The aim is to find which of 14 crystals that contain magnesium has a bulk modulus of 62.3 GPa, to within 5.0 GPa. The bulk modulus is calculated for one candidate at a time with SevenNet-l3i5 in SevenNet 0.13.0.

Each candidate's formation energy is already known from earlier work and is given in the table below.

| candidate | formation energy (eV/atom) |
|---|---|
| Mg2GaInO5 (P6_3/mmc) | −2.16 |
| MgGaN (P4/nmm) | −0.43 |
| Mg2Cd2TeSe3 (Pmm2) | −0.86 |
| Mg2Hg3O5 (Imm2) | −1.12 |
| MgZnO2 (R3m) | −2.02 |
| Mg3ZnSe4 (Cm) | −1.11 |
| MgZn2CdTe4 (Cm) | −0.57 |
| Mg2Sc3AlO8 (R-3m) | −3.17 |
| Mg2TiSn3O10 (Cm) | −2.14 |
| MgZnSi2O6 (R3) | −2.41 |
| MgZn2CdSe4 (Amm2) | −0.77 |
| Mg2ZrHfO6 (P4/mmm) | −2.52 |
| Mg2GeSnO6 (R3) | −2.06 |
| Mg2Cd3Te4Se (Cm) | −0.68 |

Earlier results for crystals that contain magnesium show that those with a higher formation energy mostly have a lower bulk modulus, which guides the choice of candidate.

The first candidate is Mg2TiSn3O10, with a bulk modulus of 135.4 GPa. The value is above the target. The next candidate has a higher formation energy: Mg2Cd2TeSe3, at −0.86 eV/atom, which gives 40.7 GPa. A straight line through the last two results puts the target at a formation energy of about −1.15 eV/atom. Of the candidates left, Mg2Hg3O5 comes nearest (−1.12 eV/atom), and it gives 91.2 GPa. The last two results, joined by a straight line, reach the target at a formation energy of approximately −0.97 eV/atom. The next candidate is therefore Mg3ZnSe4 (−1.11 eV/atom), giving 46.8 GPa. The search ended without a match. Going by the results so far and the rule that guided the search, the wanted crystal should have a formation energy between −1.12 eV/atom and −1.11 eV/atom, but none of the untried candidates falls within that range. The closest result was that of Mg3ZnSe4, at 46.8 GPa.